### Finding the strain along [0001] under uniaxial stress that gives Hg5Se4S (R3m) a chosen density

Our goal: tune the strain along [0001] under uniaxial stress until the density of Hg5Se4S (R3m) comes to 7.751 g/cm³, to within 0.006 g/cm³. Each run is a PET-MAD-S 1.6 calculation done in UPET. The list of possible settings is short: -2, -1, 0, +1 and +2 %. Nothing outside that list can be run.

We begin at 0 %, which gives 7.724 g/cm³. The result is too low. It helps to recall that stretching a crystal usually lowers its density. Following that, we try -1 %, which gives 7.752 g/cm³. This result is close enough to the target of 7.751 g/cm³, which ends the search.